# Searching over share of Ta replaced by Nb for a target mean nearest-neighbour distance in TaVN2 (P-6)

The task is to find the share of Ta replaced by Nb at which TaVN2 (P-6) has a mean nearest-neighbour distance of 1.974 Å. A result within 0.001 Å counts. We use PET-MAD-S 1.6 in UPET 0.3.1. The available settings are 0, 33.3, 66.7 and 100 %. No values in between can be computed here.

First try: 66.7 %. This gives 1.967 Å.

Too low. We need a second point to see which way the value moves. At 0 % it is 1.974 Å. That is within the tolerance, so the search ends.